Finding the strain along [110] under uniaxial stress that gave ZrHfN2F2 (P-4m2) a set mean nearest-neighbour distance

Aim of this series: the strain along [110] under uniaxial stress giving ZrHfN2F2 (P-4m2) a mean nearest-neighbour distance of 2.2131 Å within 0.0007 Å, found from runs with PBEsol in VASP 6.6.1. Settings available for the runs: 0, +1, +2 and +3 %. Nothing in between could be run.

The series began at +1 %, with a result of 2.2174 Å. The value so far was too high. Since stretching a crystal usually moves its atoms apart, the next run used 0 %, on the side this pointed to, and gave 2.2126 Å. This result was close enough to the target of 2.2131 Å, within the tolerance, and the search was finished.